The question here is at which biaxial strain in the (11-20) plane the in-plane stress of ZnCd3Se2S2 (R3m) reaches −1.20 GPa, within 0.20 GPa. It is answered with PET-OMat-S calculations in UPET. For this question the available runs cover -3, -1.5, +1.5 and +3 % only.

The opening run is made at +1.5 % and comes out at 1.25 GPa. So far the result is too high. It is known that more stretching needs more tensile stress, so −1.5 % is the natural next step, and it gives −1.28 GPa. With this the result falls inside the tolerance, so no further runs are needed. By interpolation, a setting of about −1.41 % would give exactly −1.20 GPa.